Which of 9 crystals that contain oxygen has a band gap of 1.4 eV, within 0.2 eV? To find out, the band gap is calculated for one candidate at a time with HSE06+D3(BJ) in VASP 6.6.1. The structures used here were not relaxed with the same method but had been relaxed beforehand with PBEsol.

The following table gives the known mean atomic mass of each candidate.

```
candidate        mean atomic mass (u)
Bi2SO2 (I4/mmm)                    96
NaCuO (I4/mmm)                     34
RbCuO (I4/mmm)                     55
AlInO3 (R3c)                       38
Al2O3 (R-3c)                       20
SiO2 (C222_1)                      20
LiCuO (I4/mmm)                     29
KCuO (I4/mmm)                      40
Si2As3PO14 (P1)                    27
```

For crystals that contain oxygen, earlier results suggest that the mean atomic mass and the band gap tend to move in opposite directions: a higher mean atomic mass mostly comes with a smaller band gap. This guides the choice of candidates.

Our first calculation is for Si2As3PO14, and it returns a band gap of 4.7 eV.

Since the value lies above the target, we turn to a crystal with a higher mean atomic mass, namely RbCuO with 55 u, and obtain 2.8 eV.

That result is too high, so a crystal with a higher mean atomic mass comes next: Bi2SO2, whose mean atomic mass is 96 u. It gives 1.5 eV.

Because this result meets the target of 1.4 eV within the tolerance, this crystal is the one the search was after.